## Finding the biaxial strain in the (001) plane that gives Hg7Te5SeS (Cm) the wanted density

The task is to find out at which biaxial strain in the (001) plane the density of Hg7Te5SeS (Cm) equals 7.992 g/cm³, within 0.010 g/cm³, using calculations with SCAN in VASP 6.6.1. Only the settings -0.75, 0, +0.75 and +1.5 % can be used for the runs, so we have to pick from this list.

At −0.75 %, the first calculation gives 8.024 g/cm³. The value so far is too high. Since stretching a crystal usually lowers its density, the next run uses +0.75 %, and it gives 7.889 g/cm³.

The target lies between the results at −0.75 % and +0.75 %, so the next run is at 0 %, which lies between them. It gives 7.957 g/cm³. The settings −0.75 % and 0 % are neighbours, and the target of 7.992 g/cm³ lies between their results, but neither result is within the tolerance. The closest is −0.75 %, with 8.024 g/cm³. A straight line between the two results reaches the target at about −0.39 %.